Target formation energy for Ta2Se3S (P3m1) and the share of Se replaced by Te that yields it

The formation energy of Ta2Se3S (P3m1) depends on the share of Se replaced by Te. Which share of Se replaced by Te gives -0.7366 eV/atom, within 0.0200 eV/atom? PBE+D3(BJ) calculations in VASP 6.6.1 are used to find out. Runs are available only at 0, 33.3, 66.7 and 100 %.

Starting at 100 % gives -0.4946 eV/atom. First run: extreme setting, value too high. Remaining settings lie on one side. Run at 66.7 % gives -0.6209 eV/atom. A straight line through the last two runs reaches the target at about 36 %. The nearest setting available is 33.3 %. It gives -0.7405 eV/atom. This is within the tolerance. The search ends.

Runs, in the order made:

\begin{tabular}{lr}
\hline
share replaced (\%) & formation energy (eV/atom) \\
\hline
100 & -0.4946 \\
66.7 & -0.6209 \\
33.3 & -0.7405 \\
\hline
\end{tabular}